The question is which of 13 crystals that contain caesium has a band gap of 1.0 eV, within 0.2 eV. The band gap is calculated with HSE06@PBE in GPAW, one candidate at a time. Before these calculations, the structures had been relaxed with a different method, PBE.

The mean atomic mass is already known for every candidate, as listed below.

```
candidate	structure	mean atomic mass (u)
CsI	CsCl type	129.9
Cs3SbAsI9	P3m1	124.1
CsRbCl2	R-3m	72.3
CsBiO2	C2/c	93.5
Cs2Au2I5Br	Fmm2	137.4
CsCdBr3	P6_3/mmc	97.0
CsBa2Br5	I4/mcm	100.9
CsRb3ICl3	Pm-3m	77.8
CsAu3AsCl	P3m1	139.0
Cs3Ag2Cl5	P4/mmm	79.2
Cs2InBiBrCl5	I4mm	84.7
CsPbF3	I4/mcm	79.4
CsNaI2	P-3m1	102.4
```

Looking at earlier results for crystals that contain caesium, the ones with a higher mean atomic mass mostly show a smaller band gap, so the mean atomic mass serves as a guide in the choice.

I started with Cs3Ag2Cl5, which gives 3.7 eV. That is too high, so the next candidate should have a higher mean atomic mass: Cs3SbAsI9, with 124.1 u. It gives 2.1 eV. We are above the target, so I chose CsAu3AsCl, which has a higher mean atomic mass (139.0 u). The calculation gives 1.1 eV. So this crystal is the one, found after three runs.